**Screening of crystals that contain titanium for a target Debye temperature**

The Debye temperature of 15 crystals that contain titanium is computed candidate by candidate at the PET-OMAD-S level in UPET 0.3.1 until a value of 1137.99 K within 20.00 K is obtained. The candidates are listed below together with their known mean atomic masses.

```
candidate   structure  mean atomic mass (u)
K2TiAs2          Ibam                  55.2
TiO2             Pnma                  26.6
ScTi2B6          R-3m                  22.8
HfTiWN3          P3m1                  75.4
TiMoN2         P4/mmm                  43.0
Sr6TiO8         Fm-3m                  46.8
TiSO            P2_13                  32.0
ScTi7           P-6m2                  47.5
TiNbMo2         F-43m                  83.2
HfTi2NbSi4       Pmmm                  59.9
TiNbC2       I4_1/amd                  41.2
Hf2Ti2VN5        R-3m                  57.4
TiPtSi           Pnma                  90.3
TiTaRe2          Pmmm                 150.3
TiNbAlC          P3m1                  44.9
```

The choice of candidates is guided by earlier results for crystals that contain titanium, in which those with a higher mean atomic mass mostly show a lower Debye temperature.

1. A value of 189.40 K is obtained for K2TiAs2, the first candidate.
2. Since this result is too low, a crystal with a lower mean atomic mass is selected next: ScTi2B6, with 22.8 u, which gives 1135.53 K.

With this value, the target of 1137.99 K is reached, and this crystal was taken as the answer after two runs.